I am searching for the biaxial strain in the (010) plane that brings the effective electron mass of LuScTa2Se8 (Cm) to 0.38 mₑ, within 0.01 mₑ. Each run is a PBE calculation in CP2K 2026.2. The settings open to me are -3, -1.5, 0 and +1.5 %, and nothing else.

Starting at 0 %, I get 0.51 mₑ. The value is above the target. To find out which way to move, I ran -1.5 %, which gives 0.44 mₑ. By a straight line through the last two results, the target lies at about -2.8 %. I ran the nearest setting, -3 %, and got 0.38 mₑ. This is within tolerance, so the search ends after three runs.

For the record, these are all the runs in the order they were made.

\begin{tabular}{lr}
\hline
strain (\%) & electron mass (mₑ) \\
\hline
0 & 0.51 \\
-1.5 & 0.44 \\
-3 & 0.38 \\
\hline
\end{tabular}